The target is a band gap of 5.19 eV for K2NaCl3 (I4/mmm), with a tolerance of 0.01 eV. The setting varied is the biaxial strain in the (001) plane. Each run uses vdW-DF-cx in SIESTA. Runs were possible only at the settings -3, -2, -1 and 0 %.

We begin at 0 %. The result is 5.14 eV. Since the first setting lies at one end of the range, a result that is too low leaves only one side open. The search moves to -1 %. This run gives 5.19 eV. This is close enough to the target value of 5.19 eV. The search therefore ends.